To determine at which biaxial strain in the (001) plane the volume per atom of TiTa2NbC4 (Cmmm) comes to 10.87 Å³ (within 0.02 Å³), we performed a series of MACE-MPA-0 calculations with MACE. Runs can be carried out only at -1.6, -0.8, 0, +0.8 and +1.6 %, with no intermediate settings.

At 0 %, the initial run returns 10.98 Å³. It is known that stretching a crystal usually gives it more volume. As the value reached so far is too high, the search moves to the side this points to, where -1.6 % gives 10.75 Å³. The linear estimate based on the last two runs is about -0.77 %, and the closest setting that can be used, -0.8 %, gives 10.86 Å³. This agrees with the target of 10.87 Å³ within the tolerance, and the search therefore ends here.